## Adjusting share of Zr replaced by Hf to reach a target lattice parameter b in BaZrS3 (Pnma)

Using PBEsol in VASP 6.6.1, runs on BaZrS3 (Pnma) are made at several values of share of Zr replaced by Hf until the lattice parameter b comes to 9.8974 Å, within 0.0030 Å. No settings other than 0, 25, 50, 75 and 100 % could be computed in this series.

The series began at 50 %, with a result of 9.8806 Å. The value falls short of the target, and one run alone does not indicate the direction. A second run at 25 % gave 9.8974 Å. The result agrees with the target of 9.8974 Å within the tolerance, so no further runs are needed. The search took two runs.